### The band gap of AlIn5N6 (Cm) as a function of pressure

I sought the pressure at which the band gap of AlIn5N6 (Cm) comes to 0.391 eV with a tolerance of 0.009 eV, running PBE+D4 calculations in CP2K at several settings. The atomic positions and cell shapes are those obtained by an earlier relaxation with PBEsol. The available data are limited to the settings 0, 2.5, 5, 7.5 and 10 GPa.

The run at 2.5 GPa, with which I began, gives 0.267 eV. The result falls short of the target. To learn which way to proceed, I ran a second calculation at 0 GPa, with the result 0.215 eV. Drawing a straight line through the two most recent points, I expect the target at about 8.5 GPa. The nearest setting I can use is 7.5 GPa, giving 0.357 eV. A linear estimate from the last two results places the target near 9.3 GPa. I therefore ran at 10 GPa, the closest setting available, which gives 0.397 eV. This lies within the tolerance of the target, so I end the search here, after four runs.

The table below lists all the runs described above, in the order in which I made them.

\begin{tabular}{lr}
\hline
pressure (GPa) & band gap (eV) \\
\hline
2.5 & 0.267 \\
0 & 0.215 \\
7.5 & 0.357 \\
10 & 0.397 \\
\hline
\end{tabular}